To find the biaxial strain in the (0001) plane that brings the minimum direct gap of LaY3O6 (R3) to 6.530 eV (tolerance 0.010 eV), we ran a series of HSE06@PBE calculations in GPAW 26.7.0. Each structure had been relaxed with PBEsol before the present calculations. Within this study, runs can be made at -1.5, -1, -0.5 and 0 % and at no other setting.

At 0 %, the initial calculation yields 6.252 eV. −1 % was tried next, because the first run, made at the end of the range of settings, gave a value that was too low and left candidates on one side only. It gave 6.446 eV. Linear estimation from the last two results places the target near −1.43 %, so we ran −1.5 %, which yields 6.534 eV. Since this result is within the tolerance, no further runs were needed. In total, the search took three runs.

Below, each run discussed in this section is listed in the sequence in which it was made.

| strain (%) | minimum direct gap (eV) |
|---|---|
| 0 | 6.252 |
| −1 | 6.446 |
| −1.5 | 6.534 |